## Using the strain along [100] under uniaxial stress to bring the band gap of Ba2In2O5 (Ima2) to a wanted value

The task in this exercise is to find the strain along [100] under uniaxial stress that brings the band gap of Ba2In2O5 (Ima2) to 1.09 eV, to within 0.01 eV, using PBE as implemented in SIESTA 5.4.2. The crystal structures used here had previously been relaxed with PBEsol. Calculations are available only at the following settings: -2.25, -1.5, -0.75 and 0 %.

To start, we try -2.25 %, which gives 1.17 eV. Our first choice was an extreme setting, and it produced a value that is too high. Only one side of the range is left to search. Running -1.5 % gives 1.14 eV. From a linear estimate based on the last two results, the target lies near -0.25 %. At 0 %, the closest setting, the result is 1.08 eV. Here the result meets the target within the tolerance, and the search is complete after three runs.